## Which of the films that contain tin has the wanted work function

The work function is to be 4.26 eV, within 0.04 eV, for one of 14 films that contain tin. Candidates are calculated singly with PBE, using CP2K 2026.2. The following table lists the mean nearest-neighbour distance for each candidate, taken from earlier calculations.

| candidate | crystal structure | film | mean nearest-neighbour distance (Å) |
|---|---|---|---|
| Cu3Sn(0001) | – | 8 Å, Sn at the surface | 2.6541 |
| Ti6HgSn3Pb2(110) | – | 7 Å, Pb at the surface | 2.8744 |
| Li5Sn2(0001) | R-3m | 19.8 Å | 2.8598 |
| InSn2(100) | P2_1 | 8.9 Å | 3.1162 |
| GeSn(10-10) | NiAs type | 7.1 Å | 2.9103 |
| Pd3Sn(111) | Cu3Au type | 9.3 Å | 2.8411 |
| Cu2SnBi(10-10) | – | 7 Å, Bi at the surface | 2.5745 |
| In2SnBi3(100) | – | 9 Å, In at the surface | 3.1699 |
| Cu6RhSn(0001) | – | 8 Å, Rh at the surface | 2.6150 |
| LaPdRuSn2(100) | I-4m2 | 4.5 Å | 2.6457 |
| AgSn(111) | – | 10 Å, Sn at the surface | 2.9336 |
| SnPb2Bi3(010) | – | 13 Å, Sn at the surface | 3.2566 |
| TiSiSn(001) | – | 7 Å, Sn at the surface | 2.5942 |
| SnP(001) | rock salt | 5.6 Å | 2.7030 |

We are guided by earlier results for films that contain tin: where the mean nearest-neighbour distance is larger, the work function is mostly smaller.

1. The calculation for Li5Sn2(0001), taken first, gives 3.54 eV.
2. Below target, so the next candidate has a smaller mean nearest-neighbour distance. This is Cu2SnBi(10-10), at 2.5745 Å, giving 4.29 eV.

That is close enough to the target, so this crystal is the answer.